At which biaxial strain in the plane normal to [001] does the shortest interatomic distance of ZnO (wurtzite) come to 1.989 Å, within 0.001 Å? We answer this with r2SCAN calculations in the unnamed plane-wave code. Runs are available at 0, +0.51, +2.06, +2.49 and +4.48 % and at no other setting.

We start at 0 % and obtain 1.970 Å. With the value too low, the study turns to the side that the physics favours, because stretching a crystal usually moves its atoms apart. It runs +2.06 % and obtains 1.986 Å. The last two runs define a straight line that hits the target at about +2.45 %. We calculate at the nearest available setting, +2.49 %, which gives 1.989 Å. This is within the tolerance, so the search ends.

The table that follows summarizes the runs above, ordered as we make them.

```
strain (%),shortest distance (Å)
0,1.970
2.06,1.986
2.49,1.989
```